We ask at which strain along [11-20] under uniaxial stress the volume per atom of ZnHgTeS (R3m) reaches 28.45 Å³, within 0.01 Å³. We answer this with PBE calculations in CP2K 2026.2. Calculations are available only at 0, +0.5, +1 and +1.5 %.

We begin with +1 %, which gives 28.41 Å³. The result to date is too low. The next step follows from the fact that stretching a crystal usually gives it more volume. Setting +1.5 % gives 28.46 Å³. With this result inside the tolerance, the search stops.